**Searching crystals of space group R3 that contain oxygen for a given formation energy**

Question: which of 8 crystals of space group R3 that contain oxygen has a formation energy of -2.593 eV/atom, within 0.030 eV/atom? Formation energy was calculated one candidate at a time with PBE+U in VASP.

The mean atomic mass of each candidate is already known:

```json
[
  {"candidate": "VCr3O6", "mean atomic mass (u)": 30.29},
  {"candidate": "KFeP3O9", "mean atomic mass (u)": 23.70},
  {"candidate": "Ni3TeO6", "mean atomic mass (u)": 39.97},
  {"candidate": "VNi2SbO6", "mean atomic mass (u)": 38.61},
  {"candidate": "RbFeP3O9", "mean atomic mass (u)": 27.02},
  {"candidate": "Zn2CoWO6", "mean atomic mass (u)": 46.95},
  {"candidate": "Ni4B6O15", "mean atomic mass (u)": 21.58},
  {"candidate": "MgZnCr2O6", "mean atomic mass (u)": 28.97}
]
```

Previous results for crystals of space group R3 that contain oxygen say that a higher mean atomic mass mostly means a higher formation energy, at least within this group. The search relies on that. The calculated formation energy of VCr3O6, the first candidate, is -2.398 eV/atom. That is above target. Next is KFeP3O9, with a lower mean atomic mass of 23.70 u. Result: -2.582 eV/atom. This crystal meets the target within the tolerance. Total: two runs.